Here we're looking for the share of Ge replaced by Si that gives ZnGeN2 (Pna2_1) a band gap of 3.787 eV, within 0.100 eV. The calculations are done with GLLB-SC in GPAW. All structures had already been relaxed with LDA before these calculations. Keep in mind that the choices are 0, 25, 50, 75 and 100 %. We can't do a run at any other setting.

Starting at 100 %, we get 5.550 eV.

Here the first run already used the outermost setting and landed too high. With only one side left to try, we take 50 %, and the result is 4.465 eV.

If you draw a straight line through the last two points, it reaches the target near 19 %. So we go to 25 %, the closest available, and get 3.822 eV.

This is close enough to 3.787 eV, within the tolerance, so the search is done after three runs.